Using PBEsol in VASP, the density is calculated candidate by candidate until one of the 13 crystals of space group P-3m1 comes within 0.30 g/cm³ of 8.14 g/cm³. The following table lists the known mean atomic mass of each candidate.

| candidate | mean atomic mass (u) |
|---|---|
| Ti3Nb3Al2C4 | 43.7 |
| VWN2 | 65.7 |
| RbAgI2 | 111.8 |
| Zr2CN4 | 35.8 |
| Zr2RuN3 | 54.3 |
| Ni2HgSn | 109.2 |
| Y3Cu2Au | 98.5 |
| TaNbC | 95.3 |
| K2PtC2 | 59.5 |
| BaZn2P2 | 66.0 |
| LiMg2Ag3 | 63.2 |
| RbKZrF6 | 36.6 |
| CaPb2Bi2 | 174.5 |

For crystals of space group P-3m1, earlier results suggest that the density is mostly higher where the mean atomic mass is higher. Candidates are chosen with this in mind. First in line is VWN2, with a density of 11.82 g/cm³. The result exceeds the target. Moving to a lower mean atomic mass, the next candidate is Zr2CN4 (35.8 u), which gives 4.81 g/cm³. A linear estimate from the last two results gives a mean atomic mass of about 50.0 u. With 54.3 u, Zr2RuN3 is the closest of the remaining crystals, and it yields 8.28 g/cm³. The search ends here, since this crystal meets the target of 8.14 g/cm³.